Which of 9 crystals of space group Cm has a formation energy of -0.4630 eV/atom, within 0.0200 eV/atom? The formation energy is calculated with PBE+D3(BJ) in VASP 6.6.1, one candidate at a time.

Table: mean nearest-neighbour distance of each candidate, from earlier calculations.

```
candidate,mean nearest-neighbour distance (Å)
VSn2Se4S2,2.55
Nb3Se5S,2.53
Al2GaSe2S,2.40
W2MoSe3S3,2.45
LaYC2I2,2.30
Mo2TeSe2S,2.52
Ga8TeSe6S,2.46
HfSn2Se5S,2.65
Sn3Se2S4,2.61
```

Guide for the choice: in earlier results for crystals of space group Cm, the formation energy was mostly higher where the mean nearest-neighbour distance was larger. The first candidate is Al2GaSe2S, with a formation energy of -0.6913 eV/atom. Below the target. Next is Mo2TeSe2S, whose mean nearest-neighbour distance is larger at 2.52 Å, with a result of -0.6277 eV/atom. Too low, so next comes a crystal with a larger mean nearest-neighbour distance: Sn3Se2S4, at 2.61 Å. It gives -0.4672 eV/atom. This is the crystal that was looked for. Total: three runs.